Candidates for a given maximum zone-centre phonon frequency without LO shift among crystals of four elements

Among 13 crystals of four elements, a crystal with a maximum zone-centre phonon frequency without LO shift of 229 cm⁻¹, within 20 cm⁻¹, is sought. Candidates are calculated one after the other with PBEsol in GPAW 26.7.0.

The volume per atom of each candidate, as known from earlier calculations, is listed in the following table.

```
candidate           volume per atom (Å³)
ZrAlCuAg (P4mm)                    16.16
KLaSn2O6 (P4/mmm)                  13.32
Na2CdSnSe4 (C2/m)                  23.74
SrCdAsBr (Pmm2)                    29.84
YScIn2N4 (P2/m)                    12.58
Cd3HgSe2S2 (P3m1)                  26.52
ZnPbAsP (P3m1)                     24.65
TiPbSO2 (P4/mmm)                   15.11
TaSiSnC (Pmm2)                     16.55
KNa2BiF6 (Fm-3m)                   20.57
TiNbAlW (P4mm)                     16.13
In4GeBi2Te (I-42m)                 34.76
LiInCo4Se8 (F-43m)                 19.05
```

For crystals of four elements, it is known from earlier results that a larger volume per atom mostly goes with a lower maximum zone-centre phonon frequency without LO shift. Candidates are chosen with this in mind.

A first calculation was made for ZrAlCuAg, giving 289 cm⁻¹.

That is too high, so the next candidate should have a larger volume per atom: LiInCo4Se8, with a volume per atom of 19.05 Å³. It gives 341 cm⁻¹.

The result for LiInCo4Se8 moved away from the target, against the rule of thumb, so the volume per atom is evidently not all that counts. The search was continued. Since the result was too high, ZnPbAsP was chosen next for its larger volume per atom of 24.65 Å³. A value of 285 cm⁻¹ was obtained.

According to a straight line through the last two results, a volume per atom of about 30.25 Å³ is needed. The nearest remaining candidate, SrCdAsBr (29.84 Å³), gave 221 cm⁻¹.

Since this crystal meets the target, it is taken as the result of the search, which required four runs.